At which biaxial strain in the (11-20) plane does the Fermi velocity of TiVC2 (R-3m) reach 4.181 ×10⁵ m/s, within 0.007 ×10⁵ m/s? We answer this with PBE calculations in VASP 6.6.1. Only a fixed set of settings can be used. These are -3, -2, -1 and 0 %.

At 0 %, the first run gives 4.039 ×10⁵ m/s. The first setting lies at the end of the range. Its value is too low. So the search continues on the one side that is left, with −2 %. This gives 4.150 ×10⁵ m/s. Fit a straight line to the last two points. It predicts the target at about −2.6 %. So we try −3 %, which gives 4.186 ×10⁵ m/s. It is within the tolerance. So three runs were enough to reach the target.